We want to find the biaxial strain in the (100) plane at which AlSb (Pmmn) has a density of 5.364 g/cm³, allowing 0.009 g/cm³ either way. Each run is a calculation with PBEsol in SIESTA 5.4.2. Runs are available at -1.6, -0.8, 0, +0.8 and +1.6 % and at no other settings.

The first run, at 0 %, gives 5.316 g/cm³. A value that is too low can be corrected with some basic physics: stretching a crystal usually lowers its density. So we move to -1.6 %. This gives 5.407 g/cm³.

From a linear estimate through the last two runs we get about -0.84 %, so we run at the nearest available setting, -0.8 %. It gives 5.363 g/cm³. That result is close enough to 5.364 g/cm³, and we can stop.